A wanted minimum direct gap for Si (diamond): finding the right biaxial strain in the (110) plane

Here it is shown how the biaxial strain in the (110) plane can be found at which the minimum direct gap of Si (diamond) equals 2.37 eV to within 0.02 eV. Each run is a calculation with PBEsol in VASP 6.6.1. For this question, the settings at which runs can be carried out are 0, +0.75, +1.5 and +2.25 %, and no others.

To begin with, a calculation is made at 0 %. It gives 2.52 eV.

A value that is too high was found at the first setting, which lies at the edge of the available range. All remaining candidates are on one side of it. +0.75 % is therefore chosen, and the result is 2.38 eV. The target is therefore met within the tolerance, and the search ends here after two runs.